Goal: find the biaxial strain in the (100) plane at which the in-plane stress of MnFe2Ni3 (Pmmm) reaches -7.07 GPa, within 0.70 GPa. Calculations with PBEsol in VASP answer this. Runs are possible only at -1.5, -0.75, +0.75 and +1.5 %.

A first calculation at -0.75 % yields -3.53 GPa.

Current result too high, and more stretching needs more tensile stress, so the search moves to -1.5 %. Result: -7.16 GPa.

The search ends with this run, as the result lies within the tolerance.